We are given 10 crystals that contain bismuth and wish to find one whose minimum direct gap lies within 0.090 eV of 1.139 eV. The minimum direct gap is computed for a single candidate at a time, with PBE in GPAW. From earlier calculations, the mean nearest-neighbour distance of each candidate is already known, as listed below.

| candidate | structure | mean nearest-neighbour distance (Å) |
|---|---|---|
| KBiO2 | R-3m | 2.54 |
| NaBiTe2 | P3m1 | 2.97 |
| B3BiO6 | C2 | 1.46 |
| BiVO4 | I4_1/amd | 1.84 |
| Mn2BiCl | P-6m2 | 2.84 |
| Mn2BiBr | P-6m2 | 2.87 |
| SrBi2O6 | P-31m | 2.19 |
| K4AgAuBi2 | C2/m | 3.22 |
| NaBiCl2F2 | P4mm | 2.58 |
| LiBiTe2 | R3m | 2.86 |

For crystals that contain bismuth, earlier results indicate that the minimum direct gap is mostly smaller where the mean nearest-neighbour distance is larger. We let this steer the search.

1. Starting with K4AgAuBi2, the calculation gives 1.025 eV.
2. The result is below the target. The next candidate should have a smaller mean nearest-neighbour distance, and NaBiTe2, at 2.97 Å, gives 1.101 eV.

The search is complete: NaBiTe2 gives 1.101 eV, found after two runs.